Which volume per atom brings the pressure of V (fcc) to 15.3 GPa, give or take 2.0 GPa? The answer comes from revPBE calculations in VASP. The data set covers 12.465, 13.03, 13.597, 14.165, 14.73 and 15.864 Å³ and no intermediate settings.

The first run, at 14.165 Å³, gives 0.2 GPa. So far the result is too low, and a smaller volume means a higher pressure. This points to 13.597 Å³ as the next setting. It gives 7.6 GPa.

Following a straight line through the last two points, the target should be reached near 13.01 Å³. At 13.03 Å³, the closest available setting, the result is 16.7 GPa. That result is close enough to 15.3 GPa, and the search stops after three runs.

All runs from the description above are collected here in the order of execution.

| volume per atom (Å³) | pressure (GPa) |
|---|---|
| 14.165 | 0.2 |
| 13.597 | 7.6 |
| 13.03 | 16.7 |